Which biaxial strain in the (001) plane gives Os2Bi2O7 (Fd-3m) a density of 10.523 g/cm³? We accept any result within 0.010 g/cm³. To find out, we run SevenNet-l3i5 calculations in SevenNet. Only the following settings can be chosen for a run: -0.75, 0, +0.75 and +1.5 %.

At 0 %, the first calculation yields 10.585 g/cm³. The current value is too high. Here the physics helps, since stretching a crystal usually lowers its density. The next setting is therefore +1.5 %. It gives 10.454 g/cm³. Let us use a straight line through the last two results. It suggests about +0.71 %. The closest setting we can run is +0.75 %. The result there is 10.519 g/cm³. We have hit the target within the tolerance. The search is over.